A wanted minimum direct gap among crystals of 5 elements

We look for a minimum direct gap of 2.08 eV, within 0.08 eV, among 12 crystals of 5 elements. Each candidate is calculated in turn with r2SCAN in VASP 6.6.1.

Earlier calculations give the following values of formation energy for the candidates.

| candidate | structure | formation energy (eV/atom) |
|---|---|---|
| KLaHfTiO6 | F-43m | -3.450 |
| Y2Sc2AlInN6 | P2/m | -1.477 |
| ZrZnCu2Se3S | P1 | -0.820 |
| CdCuAgSiTe4 | I-4 | -0.228 |
| BaSrCa2Sb2O | I4mm | -1.900 |
| BaSrHfTiO6 | P4/mmm | -3.591 |
| BaTa2Al2Pb3O12 | I4mm | -2.676 |
| BaZrTiSnO6 | P4mm | -3.034 |
| SrCaHfTiO6 | F-43m | -3.552 |
| SrCaHfPbO6 | F-43m | -2.714 |
| BaNaTiNbO6 | F-43m | -3.103 |
| ZnCuAgSiS4 | I-4 | -0.623 |

The choice is guided by a trend seen earlier for crystals of 5 elements. Those with a higher formation energy mostly show a smaller minimum direct gap.

1. We start with ZrZnCu2Se3S. Its minimum direct gap comes out as 1.39 eV.
2. Below the target. Next is BaSrCa2Sb2O, with a formation energy of -1.900 eV/atom, which is lower. The calculation gives 0.98 eV.
3. The calculation for BaSrCa2Sb2O moved away from the target. The formation energy does not decide everything, and the search continues from here. Since the value lies below the target, we take KLaHfTiO6, whose formation energy is lower at -3.450 eV/atom. Its result is 2.86 eV.
4. A linear estimate through the last two points gives a formation energy of about -2.807 eV/atom. The remaining crystal closest to that is SrCaHfPbO6, at -2.714 eV/atom. It comes out at 3.27 eV.
5. Against expectation, the result for SrCaHfPbO6 is further off. So more than the formation energy matters, and we keep searching. Since the value lies above the target, we take BaTa2Al2Pb3O12, whose formation energy is higher at -2.676 eV/atom. Its result is 2.06 eV.

Since this lies within the tolerance, the search ends with this crystal.